At which biaxial strain in the (111) plane does the strain normal to the plane of C (diamond) reach 0.047 %, within 0.009 %? I ran r2SCAN+D3(BJ) calculations in VASP to find out. The runs are limited to the following settings: -1, -0.5, +0.5 and +1 %.

First run at −1 %: 0.097 %. The value so far is too high. Since a crystal that is stretched in a plane usually gets thinner across it, the next run goes to +0.5 %, which gives −0.044 %. A straight line through the last two runs reaches the target at about −0.47 %. The nearest available setting is −0.5 %, which gives 0.048 %. That meets the target of 0.047 % within the tolerance. The search is finished.